To establish the biaxial strain in the (0001) plane at which the volume per atom of SiC (P6_3mc) equaled 10.134 Å³ to within 0.030 Å³, a series of PBEsol calculations was run in Quantum ESPRESSO 7.5. Only the settings -1, 0, +1 and +2 % were available for the calculations.

The starting point was 0 %, with a result of 10.329 Å³. Because stretching a crystal usually gives it more volume and the last result was too high, the search proceeded to -1 %. This run gave 10.146 Å³. With this value within the tolerance, the search ended.